For LiGaPdF6 (P-31c), the aim is a density of 4.771 g/cm³, within 0.005 g/cm³, and the quantity to be varied is the biaxial strain in the (0001) plane. The calculations were carried out at the r2SCAN level in VASP. Calculations are, however, available only at -1, 0, +1 and +2 %, so the answer must be drawn from these settings alone.

The calculation at 0 % returns 4.843 g/cm³. It is known that stretching a crystal usually lowers its density. As the result obtained so far is too high, the search moves accordingly to +1 %, where the value is 4.806 g/cm³. Drawing a straight line through the two most recent results, one expects the target at roughly +1.9 %. At +2 %, the nearest available setting, the value is 4.774 g/cm³. As this is within the tolerance of the target, the search is complete, having required three runs in all.